We have 13 crystals that contain aluminium. We want one with a formation energy of −0.49 eV/atom, give or take 0.10 eV/atom. Each candidate is calculated separately with MACE-MPA-0 in MACE 0.3.16.

The table below lists the volume per atom for each candidate. These values come from earlier calculations.

\begin{tabular}{lrr}
\hline
candidate & structure & volume per atom (Å³) \\
\hline
Al2Ga3As2N3 & R3m & 15.4 \\
AlGa2InAs4 & Cm & 25.2 \\
LiAlGe & half-Heusler & 17.9 \\
AlAg6As & Pmm2 & 17.7 \\
LiAl7 & P-6m2 & 16.4 \\
AlNO4 & I-4 & 11.3 \\
Al2O3 & Pna2\_1 & 9.3 \\
Sc3AlIn3N7 & Cm & 11.7 \\
AlB3P2N2 & Cm & 10.4 \\
AlIn2Cu3O6 & P-3m1 & 13.0 \\
NbAlOs2 & Heusler & 15.0 \\
MgAl3GaCuO8 & R3m & 10.0 \\
Lu2Al3N5 & Immm & 10.5 \\
\hline
\end{tabular}

Among crystals that contain aluminium, earlier results link the two properties. A larger volume per atom mostly comes with a higher formation energy. That guides the next choice.

1. The first candidate is Al2Ga3As2N3. Its formation energy comes out at −0.37 eV/atom.
2. Too high. We move to NbAlOs2, whose volume per atom is smaller at 15.0 Å³. That gives −0.45 eV/atom.

That is close enough to the target. This crystal is the one, and it took two runs to find.